This section looks for the biaxial strain in the (001) plane that brings the volume per atom of Zn3CdSe4 (P-43m) to 25.13 Å³ within 0.02 Å³. Each run is a MACE-MPA-0 calculation in MACE. Calculations are limited to this set: -0.8, 0, +0.8 and +1.6 %.

We start at 0 % and get 25.26 Å³. The result so far is too high. Since stretching a crystal usually gives it more volume, the next run uses −0.8 %, which gives 25.12 Å³. That is close enough to 25.13 Å³, and the search ends after two runs.